Calculations with PBEsol in the unnamed plane-wave code were used to establish at which strain along a shortest lattice vector under uniaxial stress the minimum optical phonon frequency of SnS2 (single layer) comes to 190.76 cm⁻¹, with a tolerance of 0.60 cm⁻¹. Runs can be carried out at 0, +1, +2 and +4 % and at no other settings.

The first run, at 0 %, gave 193.83 cm⁻¹. The first run was made at the extreme end of the available settings, and its result was too high. Only settings on one side therefore remain, and +2 % was taken next. It gave 191.03 cm⁻¹. This is within the tolerance of the target, and the search was ended after two runs.